The goal is to find the thickness of a film with (110) faces at which the band gap of CaC2 (I4/mmm) comes to 1.191 eV, give or take 0.008 eV. The tool for this is PBEsol, run in Quantum ESPRESSO. Runs were possible at a fixed set of values, namely 8.1, 10.8, 13.5 and 16.2 Å.

We start at 8.1 Å. The result is 1.276 eV. Starting at one end of the range gave a value above the target. The search can now only go in one direction. It continues with 10.8 Å. The result there is 1.192 eV. That is within the tolerance, so the search ends here.